Finding the biaxial strain in the (0001) plane at which GaBPN (P3m1) reaches a given density

At which biaxial strain in the (0001) plane would the density of GaBPN (P3m1) come to 4.108 g/cm³, within 0.010 g/cm³? This was determined by TPSS calculations in VASP. The workflow allowed runs at 0, +1.2, +2.4 and +3.6 % and at no other settings.

The search began at +1.2 %, which gave 4.279 g/cm³. Because stretching a crystal usually lowers its density, a result that was too high indicated which side to search next. The workflow ran +3.6 % and obtained 4.103 g/cm³. With the result within the tolerance around the target of 4.108 g/cm³, the search was complete after two runs.